Reaching a set density in HfSiC2 (P-4m2) by adjusting the biaxial strain in the (001) plane

Which biaxial strain in the (001) plane brings the density of HfSiC2 (P-4m2) to 7.36 g/cm³, give or take 0.01 g/cm³? The answer comes from r2SCAN calculations in GPAW. Results are available for -0.75, 0, +0.75 and +1.5 %, and nowhere in between.

At 0 %, the starting run gives 7.30 g/cm³.

So far the result is too low, and stretching a crystal usually lowers its density. This points to -0.75 % as the next setting. It gives 7.36 g/cm³.

With the target of 7.36 g/cm³ met within the tolerance, the search ends.